Finding the strain along [001] under uniaxial stress that gives LuF3 (ReO3 type) a set volume per atom

The aim is to find the strain along [001] under uniaxial stress that gives LuF3 (ReO3 type) a volume per atom of 19.451 Å³, to within 0.040 Å³. We run calculations with PBEsol in GPAW to find it. Only the following settings are possible for the runs: -1.2, 0, +1.2 and +2.4 %.

We begin with a run at +2.4 %. It gives 19.793 Å³. It is known that stretching a crystal usually gives it more volume. The current value is too high, so the next setting was +1.2 %. This run gave 19.583 Å³.

A linear estimate from the last two runs gives about +0.4 %. The closest setting we have is 0 %. The run there gives 19.374 Å³. The search ends without a match. The target is 19.451 Å³. The results for 0 % and +1.2 % lie on either side of it, but neither is close enough. The best is 0 %, which gave 19.374 Å³. Linear interpolation puts the target at about +0.4 %.